The target is a minimum direct gap of 1.485 eV ± 0.007 eV for MgZn2CdTe4 (Cm). The biaxial strain in the (001) plane is varied, and each setting is evaluated with r2SCAN in VASP 6.6.1. All structures were relaxed beforehand with PBE, and these geometries were kept for the present calculations. Runs can be carried out at 0, +0.75, +1.5 and +2.25 % and at no other settings.

The first setting tested was +1.5 %, giving 1.554 eV. The value exceeds the target, and with a single point the direction of change is unknown. A second calculation at +2.25 % gave 1.484 eV. At +2.25 %, the result of 1.484 eV satisfies the target of 1.485 eV. In total, two runs were needed. An exact value of 1.485 eV would be expected at approximately +2.239 %, by interpolation between the runs.